**Selection among films that contain fluorine by ionisation energy**

A crystal is sought among 10 films that contain fluorine whose ionisation energy lies within 0.2 eV of 5.5 eV. The candidates are calculated in turn with PBEsol, run in VASP. The table below gives the band gap of every candidate, taken from earlier calculations.

```
candidate,crystal structure,film,band gap (eV)
LaVN2F2(110),Imma,5.3 Å,1.7
SrZnAsF(100),–,"8 Å, As at the surface",1.1
Cs2PdF6(110),Fm-3m,12.6 Å,2.0
CsBrF6(11-20),R-3,8.0 Å,3.9
MgF2(100),rutile,11.6 Å,6.5
HfNF(110),half-Heusler,5.4 Å,2.7
NaCoF4(010),Cmmm,7.1 Å,0.3
BeF2(10-11),P6_222,13.3 Å,6.1
RbLiF2(001),C2/c,11.6 Å,5.2
LiF(001),rock salt,10.0 Å,7.0
```

For films that contain fluorine, earlier results indicate that a larger band gap mostly goes with a higher ionisation energy. The search uses this relation.

The first candidate is CsBrF6(11-20). Its ionisation energy comes out as 8.4 eV. The value is too high. Moving to a smaller band gap, we calculate SrZnAsF(100), whose band gap is 1.1 eV, and obtain 3.7 eV. A straight line through the last two results puts the target at a band gap of about 2.2 eV. Of the remaining candidates, Cs2PdF6(110) comes nearest (2.0 eV) and gives 7.1 eV. Joining the last two results by a straight line gives a band gap of about 1.6 eV for the target. Among those left, LaVN2F2(110) is closest, at 1.7 eV, and it gives 5.5 eV. This crystal is the one sought, and the search ends.